**Search among crystals that contain antimony for a specified bulk modulus**

Among 9 crystals that contain antimony, a crystal with a bulk modulus of 68 GPa (tolerance 4 GPa) is sought. Candidates are calculated one after the other with MACE-MPA-0 using MACE.

The table below lists the candidates together with their mean nearest-neighbour distance, as obtained in earlier calculations.

```
candidate        structure  mean nearest-neighbour distance (Å)
Cs5AuSb2              R-3m                               3.4383
LaRhSb               P-62m                               2.9394
TlSb2               P6/mmm                               3.2518
Ga5In3SbAsP6            Cm                               2.4579
ZnCdSb2O7             Imma                               2.0404
Al2Ga2Sb3As             Pm                               2.5910
ScPdSb        half-Heusler                               2.7574
Ni2AuSb            Heusler                               2.6976
GaIn2Sb2P            I-4m2                               2.6516
```

Earlier results for crystals that contain antimony show that a larger mean nearest-neighbour distance mostly goes with a lower bulk modulus. This is used to guide the choice of candidates.

1. The first crystal calculated is GaIn2Sb2P, with a bulk modulus of 50 GPa.
2. Since the result is too low, a smaller mean nearest-neighbour distance is required. The candidate Ga5In3SbAsP6 (2.4579 Å) gives 67 GPa.

This is the crystal that was sought, and the search ends after two runs.